At which biaxial strain in the (110) plane does ScAlN2 (P4/mmm) have a volume per atom of 9.81 Å³, within 0.02 Å³? This is determined with PBEsol calculations in Quantum ESPRESSO 7.5. The available settings are limited to -1.6, -0.8, 0, +0.8 and +1.6 %. No other values can be run.

The search begins at 0 %, with a result of 9.92 Å³. The current value is too high, and stretching a crystal usually gives it more volume. The search therefore moves to -1.6 %. The result there is 9.70 Å³. From a straight line through the last two points, the target lies near -0.80 %. At -0.8 %, the nearest setting, the result is 9.81 Å³. That meets the target within the tolerance. The search stops here after three runs.

Below, the runs appear in the order in which they were made, with their results.

| strain (%) | volume per atom (Å³) |
|---|---|
| 0 | 9.92 |
| -1.6 | 9.70 |
| -0.8 | 9.81 |